For Au (fcc) we seek the pressure that brings its lattice parameter a to 4.1108 Å, allowing a tolerance of 0.0030 Å. The calculations are run with EAM in LAMMPS. Only the settings 0, 2.5, 5 and 7.5 GPa can be computed. Intermediate values are not available.

At 0 GPa the calculation gives 4.1529 Å. As the current value is too high and pressure usually shortens the lattice parameters, the search moves to 2.5 GPa. This gives 4.1304 Å. From a linear estimate, about 4.7 GPa should hit the target. The closest available setting is 5 GPa, and its result is 4.1098 Å. So 5 GPa is the answer, since it gives 4.1098 Å. This took three runs.